Question: which of 12 crystals of space group P6/mmm has a longitudinal speed of sound of 8.6 km/s, within 0.1 km/s? The longitudinal speed of sound is calculated with PBEsol in the unnamed code, one candidate at a time.

The table below gives the volume per atom of every candidate. These values come from earlier calculations.

| candidate | volume per atom (Å³) |
|---|---|
| BaPd5 | 18.70 |
| In2Ni3Ag | 16.39 |
| Nb4Cu3 | 14.87 |
| Mn3Ge2Pb | 15.77 |
| YB2 | 11.83 |
| TaCu2 | 13.32 |
| ZnCo | 13.80 |
| CdRe3Ge2 | 17.68 |
| Cu2Mo | 12.59 |
| ThLaIr6B4 | 13.68 |
| Ni3Sn2Sb | 16.87 |
| GaIr3Ge2 | 16.81 |

For crystals of space group P6/mmm, earlier results indicate that the longitudinal speed of sound is mostly lower where the volume per atom is larger. The search uses this to decide which candidate to try.

The first candidate is ThLaIr6B4. Its longitudinal speed of sound is 5.1 km/s. The result is below the target. YB2 has a smaller volume per atom (11.83 Å³) and is tried next. It gives 8.7 km/s. This is the one that was looked for, with the target of 8.6 km/s met.